Using PBE in VASP, I searched for the biaxial strain in the (001) plane at which Ge2Sb2Te5 (Cm) has a strain normal to the plane of 0.882 %, to within 0.070 %. The available runs cover -2, -1, +1 and +2 % and nothing in between.

The first run, at −1 %, gives 0.393 %.

With the value too low, I used what is known from physics: a crystal that is stretched in a plane usually gets thinner across it. That pointed me to −2 %, and the run gave 0.888 %. This lies close enough to the target of 0.882 %, and I stopped after two runs.